The question addressed here is at which pressure the change in volume per atom of CaC2 (I4/mmm) comes to -7.05 %, allowing a deviation of 0.60 %. Calculations with r2SCAN, run in VASP, are used to answer it. Calculations in this data set can be run only at 5, 10, 15 and 20 GPa, and no intermediate settings are available.

The search begins at 10 GPa, where the result is -12.13 %. The value is below the target. Since one run alone does not tell in which direction to go, a second one follows at 15 GPa, giving -16.12 %. A linear estimate from the last two runs places the target near 3.6 GPa, so the next run is made at the nearest available setting, 5 GPa. It yields -7.04 %. That result lies close enough to the target of -7.05 %, and no further runs were needed.